Of 12 films with (100) faces, one with an ionisation energy of 5.74 eV, within 0.10 eV, is sought. Each candidate is calculated in turn with HSE06@PBE in GPAW 26.7.0. Structures: relaxed with PBEsol before these calculations.

For each candidate, the band gap is already available from earlier calculations:

| candidate | crystal structure | film | band gap (eV) |
|---|---|---|---|
| Ga2InN3(100) | Cmc2_1 | 5.0 Å | 2.2 |
| GeO2(100) | P4_12_12 | 9.9 Å | 5.1 |
| AlGaInAs3(100) | – | 8 Å, As at the surface | 1.6 |
| MgZnHgTe3(100) | Imm2 | 4.5 Å | 2.5 |
| NaLiAl2Se4(100) | C222_1 | 9.1 Å | 2.0 |
| AlIn2SbP2(100) | Imm2 | 8.4 Å | 1.6 |
| K2HgO2(100) | I4/mmm | 5.8 Å | 1.9 |
| TaNO(100) | C2/m | 6.2 Å | 3.8 |
| HfO2(100) | P4_2/nmc | 12.4 Å | 5.2 |
| Mg3H2I2Cl2(100) | – | 7 Å, I at the surface | 3.4 |
| YTaO4(100) | P2_1 | 10.2 Å | 4.9 |
| Zn2HgSe3(100) | Imm2 | 8.2 Å | 2.2 |

Among films with (100) faces, a larger band gap has mostly gone with a higher ionisation energy in earlier results. The choice of candidate follows this trend. For HfO2(100), the first candidate, the ionisation energy is 6.61 eV. Since the last result is too high, the next candidate has a smaller band gap: YTaO4(100), at 4.9 eV, giving 7.97 eV. With YTaO4(100), the result moved away from the target. The rule of thumb fails here, so band gap is not the only factor. The search continues. Since the last result is too high, the next candidate has a smaller band gap: MgZnHgTe3(100), at 2.5 eV, giving 5.71 eV. This crystal is the one sought, and the search ends.